Among 15 crystals that contain niobium, we look for a mean nearest-neighbour distance of 1.72 Å. A deviation of up to 0.02 Å is accepted. Candidates are calculated one by one with WC, using SIESTA. The table below gives the mean atomic mass of all candidates. These values are known beforehand.

\begin{tabular}{lr}
\hline
candidate & mean atomic mass (u) \\
\hline
Zr2HfNbS8 (C222) & 59.2 \\
NbTlF8 (Amm2) & 44.9 \\
NbV3O10 (Amm2) & 29.0 \\
NbSiGeC (R3m) & 51.4 \\
TiNbMoSi6 (P2) & 45.0 \\
Hf3NbO8 (Amm2) & 63.0 \\
ZrHf2NbO8 (Pmm2) & 55.8 \\
TiNbB4 (P6/mmm) & 30.7 \\
TaNbP2 (Cm) & 84.0 \\
NbH2 (fluorite) & 31.6 \\
NbNO (I4\_1md) & 41.0 \\
HfNb3O8 (C222) & 48.8 \\
Zr2TaNb2N5 (R3m) & 61.9 \\
HfTaNbN3 (P3m1) & 82.4 \\
Nb4As2O (P-6m2) & 76.8 \\
\hline
\end{tabular}

For crystals that contain niobium, a higher mean atomic mass mostly means a larger mean nearest-neighbour distance. We use this to choose the next candidate.

1. First candidate: TiNbMoSi6. Result: 2.54 Å.
2. Too high. We move to a lower mean atomic mass and pick TiNbB4, whose mean atomic mass is 30.7 u. This gives 1.98 Å.
3. Above the target. Next candidate: NbV3O10, with a lower mean atomic mass of 29.0 u. Result: 1.73 Å.

This crystal meets the target of 1.72 Å. The search ends after three runs.